Our goal is to find, among 14 crystals that contain phosphorus, a crystal with a minimum direct gap of 0.577 eV, to within 0.070 eV. The minimum direct gap is calculated with WC in FLEUR, one candidate at a time. These calculations use structures that were relaxed with a different method, PBEsol. For every candidate we already know the mean atomic mass, listed below.

```
candidate	mean atomic mass (u)
CdHgPBr (Pmm2)	105.97
Al2AsP (P-4m2)	39.96
Ga3As2P (P3m1)	65.00
B4PN3 (P-43m)	14.53
InP (wurtzite)	72.90
In3AsP2 (Cc)	80.22
B4PN3 (Cm)	14.53
Al5As3P2 (R3m)	42.16
Al4Sb3P (Pmm2)	63.02
SrLa2P2Cl2 (Cc)	71.18
Li2ZnCdP2 (R3m)	42.27
Al3As2P (Imm2)	43.63
CdP2O6 (P-31m)	30.04
NaLi2P (Heusler)	16.96
```

To choose the next candidate, we lean on earlier results for crystals that contain phosphorus, which show that those with a higher mean atomic mass mostly have a smaller minimum direct gap.

We start with B4PN3 (P-43m), and its minimum direct gap comes out as 1.564 eV. Too high. Al2AsP, whose mean atomic mass is 39.96 u, is higher in mean atomic mass and gives 1.338 eV. The result exceeds the target, so a higher mean atomic mass is needed. Al4Sb3P has 63.02 u and gives 0.581 eV. So this crystal is the one we wanted, and we are done.